## Finding the pressure that gives YNbO4 (Cmmm) a chosen density

The density of YNbO4 (Cmmm) is to be brought to 5.257 g/cm³, within 0.008 g/cm³, by a suitable choice of pressure. The calculations use PBEsol in Quantum ESPRESSO. Only the settings 0, 1.5, 3 and 4.5 GPa are available for runs.

The result of the first run, at 0 GPa, is 5.196 g/cm³. It is known that pressure raises the density. As the value obtained so far is too low, the search moves to 3 GPa, and the result there is 5.281 g/cm³. A straight line through the last two runs reaches the target at about 2.2 GPa. The nearest available setting is 1.5 GPa, which gives 5.239 g/cm³. The search ends without a match. The target, 5.257 g/cm³, lies between the results of the neighbouring settings 1.5 GPa and 3 GPa, and both miss it by more than the tolerance. The nearest is 1.5 GPa at 5.239 g/cm³, and linear interpolation places the target near 2.1 GPa.

For reference, all of these runs are collected in the following table in the order they were carried out.

```json
[
  {"pressure (GPa)": 0, "density (g/cm³)": 5.196},
  {"pressure (GPa)": 3, "density (g/cm³)": 5.281},
  {"pressure (GPa)": 1.5, "density (g/cm³)": 5.239}
]
```